This section searches 11 germanium-doped crystals for a substitution energy of 0.480 eV, within 0.100 eV. Each candidate is calculated in turn with PBEsol in VASP. The table shows the change in volume per atom for each candidate. These values were obtained in earlier calculations.

```
candidate  crystal structure                      defect  change in volume (%)
ZnO              zinc blende  Ge-doped, cell of 32 atoms                 1.505
SrAl2GaAs               P3m1  Ge-doped, cell of 30 atoms                -0.244
Al2InN3                 P3m1  Ge-doped, cell of 36 atoms                 0.231
GaPd5As               P4/mmm  Ge-doped, cell of 28 atoms                 0.180
Al2B3N5                   Cm  Ge-doped, cell of 30 atoms                 0.496
Al5SbAs4                 R3m  Ge-doped, cell of 40 atoms                 0.448
Na3SbO4                P-43n  Ge-doped, cell of 32 atoms                -1.413
SnSiO4               P-42_1m  Ge-doped, cell of 24 atoms                -3.089
Hf2SiAs3               P-4m2  Ge-doped, cell of 24 atoms                -0.202
In3AsP2                 Pmm2  Ge-doped, cell of 24 atoms                 0.124
Al5Ni2                  R-3m  Ge-doped, cell of 28 atoms                 0.262
```

Among germanium-doped crystals, a larger change in volume per atom mostly goes with a higher substitution energy. The search uses this to pick candidates.

A first calculation for Ge-doped SrAl2GaAs yields a substitution energy of -0.536 eV.

This is below the target. The next crystal is Ge-doped Al2B3N5, whose change in volume per atom of 0.496 % is larger. It gives 4.404 eV.

By a straight line through the last two points, the target lies near a change in volume per atom of -0.092 %. Of the candidates left, Ge-doped Hf2SiAs3 is closest, with -0.202 %. It yields 0.200 eV.

The last two results define a straight line. It reaches the target at a change in volume per atom of about -0.156 %. Ge-doped In3AsP2 is nearest among those left, at 0.124 %, and it gives 1.222 eV.

The change in volume per atom of the wanted crystal is expected between -0.202 % and 0.124 %. This follows from the results so far and the rule used in the search. No untried candidate falls between these values. The search closes after four runs. The nearest result is that of Ge-doped Hf2SiAs3, at 0.200 eV.